Finding the strain along [1-100] under uniaxial stress that gives Co3NiSi8 (R-3m) a chosen mean nearest-neighbour distance

The strain along [1-100] under uniaxial stress is adjusted until the mean nearest-neighbour distance of Co3NiSi8 (R-3m) lies within 0.001 Å of 2.283 Å. Each run uses PET-OMAD-S as implemented in UPET 0.3.1. Each calculation must use one of the settings -3, -2, -1 and 0 %. Settings outside this list are not available.

The search begins at -1 %, which gives 2.279 Å. The last result was too low. The correction follows from the fact that stretching a crystal usually moves its atoms apart. The next run was made at 0 %. This gave 2.282 Å. The target was 2.283 Å, and this result lies within the tolerance. The search therefore ends.